For Al2GaSb2As (Imm2), the pressure is to be found at which the maximum zone-centre phonon frequency without LO shift equals 351 cm⁻¹ within 2 cm⁻¹. Runs are made with PBEsol in VASP. Only the settings 0, 1.5, 3, 4.5 and 6 GPa can be used for runs.

The first run, at 0 GPa, gives 347 cm⁻¹. At the outermost setting used in the first run, the value came out too low, which leaves only the settings on one side. Of these, 1.5 GPa is taken next and gives 358 cm⁻¹. Between the neighbouring settings 0 GPa and 1.5 GPa no further setting is available, and the target of 351 cm⁻¹ falls between their results. Neither result is within the tolerance. The best approximation is 347 cm⁻¹, obtained at 0 GPa. By interpolation along a straight line, the target would be reached at about 0.5 GPa.